Looking for the biaxial strain in the (001) plane that gives Rb3Ge3I6Br2Cl (Cm) the wanted mean nearest-neighbour distance

Task: tune the biaxial strain in the (001) plane until Rb3Ge3I6Br2Cl (Cm) has a mean nearest-neighbour distance of 2.859 Å, within 0.002 Å. All runs are PBEsol in GPAW. The available settings are limited to -1.5, -0.75, 0, +0.75 and +1.5 %, and the answer must be sought among these.

Run 1 at +0.75 % gives 2.884 Å.

With the value too high and knowing that stretching a crystal usually moves its atoms apart, we step over to −0.75 %. That run gives 2.866 Å.

Going by a linear estimate, about −1.33 %. The nearest setting is −1.5 %, giving 2.859 Å.

This falls within the tolerance of the target, and the search ends after three runs.

Below is the full list of runs described above, kept in run order.

```
strain (%)  mean nearest-neighbour distance (Å)
0.75                                      2.884
−0.75                                     2.866
−1.5                                      2.859
```